Which of 10 crystals of four elements has a minimum optical phonon frequency of 136.6 cm⁻¹, within 4.0 cm⁻¹? Calculations with PBEsol in VASP answer this, one candidate at a time. As a starting point, the following table lists the bulk modulus for each candidate, as known from earlier calculations.

```
candidate	structure	bulk modulus (GPa)
Be2Cd3TeS4	I-4m2	66.9
SiGeN2O	P2_1	95.5
Mg4SiSnO8	P3m1	108.8
BaSrHgAs2	P3m1	42.1
AlInSbAs	Pmm2	54.4
MgZnMo2O8	P2	144.8
Mg2HgSeS2	P3m1	54.9
HfTi2CN2	P-3m1	267.1
LuScInN3	Imm2	189.7
CaScSiH	P-6m2	59.3
```

Previous calculations on crystals of four elements indicate that the minimum optical phonon frequency is mostly higher where the bulk modulus is higher. This relation, limited to crystals of four elements, is used to choose the next candidate.

1. For the first candidate, BaSrHgAs2, the minimum optical phonon frequency is found to be 56.3 cm⁻¹.
2. This is too low, so a crystal with a higher bulk modulus comes next: LuScInN3, whose bulk modulus is 189.7 GPa. It gives 107.5 cm⁻¹.
3. As the last result is too low, we move to HfTi2CN2, whose bulk modulus is higher at 267.1 GPa, and obtain 134.7 cm⁻¹.

That agrees with 136.6 cm⁻¹ within the tolerance, so this crystal is the one we were looking for.